### A target electron affinity among films with (11-20) faces

We look among 11 films with (11-20) faces for one whose electron affinity is 2.281 eV, to within 0.090 eV. Each candidate is calculated separately with PBEsol in the unnamed plane-wave code.

From earlier calculations, the band gap of each candidate is already known:

| candidate | crystal structure | film | band gap (eV) |
|---|---|---|---|
| Ga2AsN(11-20) | R3m | 5.4 Å | 0.4 |
| AlGaIn3Sb5(11-20) | R3m | 9.0 Å | 0.7 |
| Hg2SeS(11-20) | P3m1 | 6.4 Å | 1.0 |
| La3YO6(11-20) | P3m1 | 7.7 Å | 2.9 |
| GaAlN2(11-20) | R3m | 7.8 Å | 1.9 |
| YAlInN3(11-20) | P3m1 | 9.7 Å | 0.5 |
| Mg2ZnO3(11-20) | P-3m1 | 7.5 Å | 1.2 |
| AlInSbAs(11-20) | P3m1 | 8.6 Å | 1.2 |
| SiGe2Pb(11-20) | P3m1 | 4.2 Å | 0.4 |
| AlInCO(11-20) | P3m1 | 6.9 Å | 0.2 |
| In5Sb2AsP2(11-20) | R3m | 4.4 Å | 1.4 |

Among films with (11-20) faces, a larger band gap has mostly gone with a smaller electron affinity in earlier results, so the search uses that.

1. AlInSbAs(11-20) first. Its electron affinity is 3.908 eV.
2. The result is above the target, so we move to a larger band gap. La3YO6(11-20) has 2.9 eV and gives 1.250 eV.
3. A straight line through the last two results puts the target at a band gap of about 2.2 eV. Of the candidates left, GaAlN2(11-20) comes nearest, at 1.9 eV, and gives 3.768 eV.

After three runs, the search ends without a match. The rule behind the search, together with the results, puts the band gap of the wanted crystal between 1.9 eV and 2.9 eV, and no candidate we have not yet tried lies in that interval. The nearest result was for La3YO6(11-20), with 1.250 eV.